The density of W3MoSe8 (Imm2) was to be brought to 8.905 g/cm³, within 0.030 g/cm³, by choice of the biaxial strain in the (010) plane. The runs used PBE+D3(BJ) in VASP 6.6.1. Only the settings -4.5, -3, -1.5 and 0 % were available for the runs.

The first run, at -1.5 %, gave 9.142 g/cm³. With the value so far too high, the search moved to the side indicated by the physics, because stretching a crystal usually lowers its density. The run at 0 % gave 8.924 g/cm³. At 0 %, with 8.924 g/cm³, the target was met after two runs.